Which of 9 crystals of space group Pm that contain nitrogen reaches an effective electron mass of 0.43 mₑ, within 0.01 mₑ? To answer this, the effective electron mass is computed with PBE in SIESTA 5.4.2 for one candidate at a time. As a starting point, the workflow draws on earlier calculations of the band gap, listed here for every candidate.

```
candidate	band gap (eV)
Si4GeSnN8	2.729
ScGa3In2N6	0.729
HfSi2GeSn2N8	1.048
SiGe3Sn2N8	1.185
SiGeSn4N8	0.652
HfGe2N4	1.283
Hf2Si2GeSnN8	1.898
ZnAl6SnN8	2.385
Hf3Si2GeN8	2.092
```

Among crystals of space group Pm that contain nitrogen, earlier results show that those with a larger band gap mostly have a larger effective electron mass. This guides the choice of the next candidate.

For ScGa3In2N6, the first crystal calculated, the effective electron mass is 0.13 mₑ.

This is too low, so the next candidate should have a larger band gap. The choice is Si4GeSnN8, whose band gap is 2.729 eV, and it gives 0.42 mₑ.

This crystal satisfies the target within the tolerance, which ends the search after two runs.